# Matching a target Debye temperature within crystals that contain antimony

Which of 13 crystals that contain antimony reaches a Debye temperature of 236.8 K, within 5.0 K? PET-OMat-S+D3(BJ) calculations in UPET test one candidate at a time.

Earlier calculations give the mean nearest-neighbour distance of each candidate:

```
candidate,structure,mean nearest-neighbour distance (Å)
GaIn2SbAs2,Cm,2.568
Ga2In2Sb3As,Cm,2.609
InSb,wurtzite,2.835
Al3SbAsP,Cm,2.440
Ga5InSb6,P3m1,2.674
Ga5Sb3AsP,P1,2.475
ZnAlSbTe,R3m,2.631
Al3Ga2InSb6,C2,2.670
Al3InSbAsP2,Pm,2.430
In2SbP,Pmn2_1,2.619
Ga3InSbAs3,Cm,2.504
Al2GaInSbAsP2,Cm,2.457
Al2In4SbAs5,Cm,2.561
```

For crystals that contain antimony, earlier results suggest that the Debye temperature is mostly lower where the mean nearest-neighbour distance is larger, so the choice follows the mean nearest-neighbour distance. The search starts with Al2In4SbAs5, which gives 248.1 K. The result is too high. Next comes Ga2In2Sb3As, whose mean nearest-neighbour distance is larger (2.609 Å). It gives 221.6 K. A straight line through the two latest results reaches the target at a mean nearest-neighbour distance of about 2.581 Å. Next is GaIn2SbAs2, the closest left at 2.568 Å, giving 233.8 K. This crystal is the one the search was looking for.